The aim is to find, among 14 crystals that contain nitrogen, one with a minimum direct gap of 1.34 eV, within 0.20 eV. We calculate the minimum direct gap for one candidate at a time with HSE06@PBE in GPAW. The crystal structures were relaxed with PBEsol before these calculations. Here is the mean atomic mass of every candidate, known beforehand:

```
candidate  structure  mean atomic mass (u)
TaNO            C2/m                    70
AlNO4         P3_121                    17
BaSi6N8         Imm2                    28
Al2Ga3N5        Imm2                    33
YAl2InN4        Pmmm                    39
SrZrN2          R-3m                    52
SrSe2C2N2       C2/c                    43
Y3GaN4          Cmmm                    49
Al2Ga2PN3         Pm                    33
Al3InAs3N         Cm                    54
Ga3P2N        Cmc2_1                    48
B6PN5             R3                    14
Ga3InN4         Amm2                    48
MoN2        P6_3/mmc                    41
```

In earlier results for crystals that contain nitrogen, the ones with a higher mean atomic mass have mostly had a smaller minimum direct gap. We use this to pick the next candidate.

The first candidate is YAl2InN4, with a minimum direct gap of 2.35 eV. Too high. We move to a higher mean atomic mass and try Ga3InN4 (48 u), which gives 1.93 eV. That is too high, so next comes a crystal with a higher mean atomic mass: SrZrN2, at 52 u. It gives 1.86 eV. The result is above the target, so the next candidate should have a higher mean atomic mass. Al3InAs3N, with 54 u, comes out at 1.17 eV. That fits, so the search stops with this crystal.